**TiSiC2 (P-4m2): adjusting biaxial strain in the (110) plane to reach a target bulk modulus**

We look for the biaxial strain in the (110) plane that brings the bulk modulus of TiSiC2 (P-4m2) to 191.6 GPa, within 0.7 GPa, calculating each setting with PBEsol in Quantum ESPRESSO. Only the settings -2.4, -1.6, -0.8 and 0 % are available, so the search is limited to these values.

The first run, at -0.8 %, gives 193.8 GPa. Since the value is too high and one run cannot tell the direction, we also run at 0 %. The result is 190.3 GPa. The search stops here. The results for -0.8 % and 0 %, adjacent settings, enclose the target of 191.6 GPa, but neither is close enough. We record 0 %, with 190.3 GPa, as the closest, and estimate by linear interpolation that the target would be reached at about -0.30 %.